Among 9 crystals of three elements, one with an effective hole mass of 0.256 mₑ, within 0.050 mₑ, is sought. The effective hole mass is obtained with AM05 in Quantum ESPRESSO 7.5, one candidate per run.

The minimum direct gap of each candidate is known from earlier calculations and is listed below.

```
candidate     structure  minimum direct gap (eV)
Al4SbAs3           P3m1                      0.6
ScTaO4            I-4m2                      3.0
YAlN2            P4/mmm                      0.4
Si5GeN8           F-43m                      3.4
ScAlO3              R3c                      4.9
ZrCoAs     half-Heusler                      2.0
BaMg2Sb2          P-3m1                      1.5
BaTiO3              R3m                      2.8
CaLiP             P-62m                      1.3
```

The choice is guided by earlier results for crystals of three elements: a larger effective hole mass is mostly found where the minimum direct gap is larger.

Starting with ScTaO4, the result is 1.768 mₑ. Since the value is above the target, a crystal with a smaller minimum direct gap is chosen next. This is YAlN2 (0.4 eV), which gives 0.203 mₑ. On a linear estimate, the target corresponds to a minimum direct gap of about 0.5 eV. Among the candidates not yet tried, Al4SbAs3 is closest with 0.6 eV. Its result is 0.260 mₑ. This is within the tolerance. The search ends after three runs with this crystal.